The lattice parameter a of GaN (zinc blende) as a function of pressure

For GaN (zinc blende), the pressure is sought at which the lattice parameter a comes to 4.527 Å, with a tolerance of 0.003 Å. Each run uses r2SCAN as implemented in GPAW 26.7.0. The available runs are restricted to the settings 0, 2, 4, 6 and 8 GPa.

The search starts at 6 GPa, where the result is 4.500 Å. As the current value is too low and pressure usually shortens the lattice parameters, the search moves to 4 GPa. The result there is 4.513 Å. A straight line through the last two runs reaches the target at about 1.8 GPa. The nearest available setting is 2 GPa, which gives 4.526 Å. With this result the target of 4.527 Å is met within the tolerance, and the search ends.